We are looking for a crystal among 11 crystals of three elements with an estimated Vickers hardness of 3.76 GPa, give or take 0.40 GPa. Each candidate is calculated in turn with SevenNet-0 in SevenNet 0.13.0.

For each candidate, the bulk modulus is already known from earlier calculations:

```
candidate        bulk modulus (GPa)
GaB3As4 (Pmm2)                  100
Ga2InSb3 (Cm)                    38
In2SbP (P-4m2)                   41
GaAlN2 (P3m1)                   190
AlInAs2 (P-4m2)                  53
GeSn5N8 (Pm)                    100
Ga4InN5 (R3m)                   164
Si7Ge4C (Cm)                     76
Al2SbP (P-4m2)                   68
B2SbAs (P-4m2)                  122
Ga2SbP (P-4m2)                   54
```

For crystals of three elements, earlier results suggest that the bulk modulus and the estimated Vickers hardness tend to rise together: a higher bulk modulus mostly means a higher estimated Vickers hardness. That guides which candidate to try.

1. Our first calculation is for Ga4InN5. The result is 11.10 GPa.
2. That is too high. The next candidate, Si7Ge4C, has a lower bulk modulus (76 GPa) and gives 4.80 GPa.
3. The result is above the target, so we move to a lower bulk modulus and try Al2SbP, at 68 GPa. It gives 3.71 GPa.

This is close enough to the target of 3.76 GPa, so the search ends with this crystal after three runs.